# Finding the strain along [111] under uniaxial stress that gives InP (zinc blende) the wanted volume per atom

For InP (zinc blende), we look for the strain along [111] under uniaxial stress at which the volume per atom comes to 25.25 Å³, allowing 0.03 Å³ either way. We use PBEsol in VASP 6.6.1 for each calculation. We can only run the calculations at the following settings: -2, -1, 0, +1 and +2 %. Values in between are not available.

At 0 %, the first calculation gives 25.40 Å³. Our result is too high, so we need to move the setting. We know that stretching a crystal usually gives it more volume. That points us to -1 %, which gives 25.27 Å³. Good, that lies within the tolerance of the target value. The search ends here.